Calculations with PBE in VASP were used to determine the share of In replaced by Al at which Sc3In2N5 (I4/mmm) attains a volume per atom of 11.82 Å³, within 0.08 Å³. Within this study, runs can be made at 0, 25, 50, 75 and 100 % and at no other setting.

Our initial setting of 0 % gives 12.18 Å³. 25 % was tried next, because the first run, made at the end of the range of settings, gave a value that was too high and left candidates on one side only. It gave 11.77 Å³. No further settings were tried, as this value falls within the tolerance. The search thus required two runs.